The aim is to find, among 9 crystals that contain selenium, one with a Fermi velocity of 3.91 ×10⁵ m/s, within a tolerance of 0.20 ×10⁵ m/s. The calculations use PBEsol in VASP and are done one candidate at a time.

Earlier calculations provide the mean nearest-neighbour distance for all candidates. They are collected here.

<table>
<tr><th>candidate</th><th>structure</th><th>mean nearest-neighbour distance (Å)</th></tr>
<tr><td>HfSe2</td><td>fluorite</td><td>2.8007</td></tr>
<tr><td>HgSnTeSe</td><td>R3m</td><td>2.9484</td></tr>
<tr><td>MnZnSe2</td><td>P-6m2</td><td>2.4949</td></tr>
<tr><td>AuSbSe2</td><td>R3m</td><td>2.7229</td></tr>
<tr><td>MnSe</td><td>NiAs type</td><td>2.6075</td></tr>
<tr><td>Cu2SeBr</td><td>R3m</td><td>2.3397</td></tr>
<tr><td>AuBiSeO</td><td>R3m</td><td>2.4778</td></tr>
<tr><td>GaCuSe2</td><td>P3m1</td><td>2.3721</td></tr>
<tr><td>Cu2PSe</td><td>R-3m</td><td>2.4184</td></tr>
</table>

For crystals that contain selenium, earlier results suggest that a larger mean nearest-neighbour distance usually comes with a higher Fermi velocity, and the search follows this.

The first candidate is MnZnSe2, whose Fermi velocity comes out at 2.83 ×10⁵ m/s. The value lies below the target. The next candidate, MnSe, has a larger mean nearest-neighbour distance of 2.6075 Å and yields 3.85 ×10⁵ m/s. So this is the crystal that was looked for, and no further candidates need to be checked.